**Search among crystals with the rock-salt structure for a specified maximum zone-centre phonon frequency without LO shift**

The aim is to find which of 14 crystals with the rock-salt structure has a maximum zone-centre phonon frequency without LO shift of 372.6 cm⁻¹, to within 20.0 cm⁻¹. The maximum zone-centre phonon frequency without LO shift is calculated for one candidate at a time with SevenNet-l3i5 in SevenNet.

The candidates and their bulk modulus, as obtained in earlier calculations, are tabulated below.

| candidate | bulk modulus (GPa) |
|---|---|
| TaC | 326 |
| GaP | 82 |
| TiC | 227 |
| CdO | 127 |
| AlN | 269 |
| YAs | 76 |
| LaS | 83 |
| AlP | 102 |
| YP | 94 |
| HfC | 242 |
| VN | 326 |
| YSb | 61 |
| ScN | 199 |
| YN | 155 |

The choice is guided by earlier results for crystals with the rock-salt structure, in which a higher bulk modulus usually accompanies a higher maximum zone-centre phonon frequency without LO shift.

The search starts with AlP, which gives 173.1 cm⁻¹.

The value falls short of the target, so the next candidate should have a higher bulk modulus. HfC, at 242 GPa, gives 314.0 cm⁻¹.

This is too low, so a crystal with a higher bulk modulus comes next: AlN, whose bulk modulus is 269 GPa. It gives 383.5 cm⁻¹.

This is the crystal that was sought, and the search ends here.